There are 13 films that contain gallium to choose from. The aim is an ionisation energy of 5.025 eV, within 0.040 eV. Candidates are calculated one after the other with PBE in Quantum ESPRESSO. Earlier calculations give the band gap of each candidate. The table lists them.

```
candidate           crystal structure                    film  band gap (eV)
Ga2In2AsPN2(11-20)                  –   8 Å, P at the surface            0.6
Al2GaP2N(100)                   I-4m2                   3.7 Å            1.5
Al4GaAs2P3(100)                  Imm2                   5.9 Å            0.4
Ga5As4P(11-20)                    R3m                   8.1 Å            1.1
Al2Ga3P5(100)                   I-4m2                   7.8 Å            1.3
AlGa2AsPN(010)                      –  7 Å, As at the surface            1.7
Al2GaIn2Sb5(100)                 Imm2                   6.8 Å            0.3
AlGa2As3(11-20)                  P3m1                   8.1 Å            1.1
Al2Ga3As5(11-20)                  R3m                   4.1 Å            1.7
AlGaIn2Sb4(11-20)                 R3m                   6.8 Å            0.2
Ga2SbP(100)                    Pmn2_1                   8.3 Å            1.3
GaAlN2(010)                        Cm                   7.9 Å            2.1
Al2Ga2SiO8(001)                  C2/m                  15.0 Å            1.7
```

For films that contain gallium, earlier results link band gap and ionisation energy. When the band gap is larger, the ionisation energy is mostly higher as well. This guides the search.

1. The first crystal tried is Ga2SbP(100). The result is 5.089 eV.
2. The result is too high. The search moves to a smaller band gap. The next candidate is Ga5As4P(11-20), at 1.1 eV. It yields 5.026 eV.

The value meets the target of 5.025 eV. The search ends with this crystal.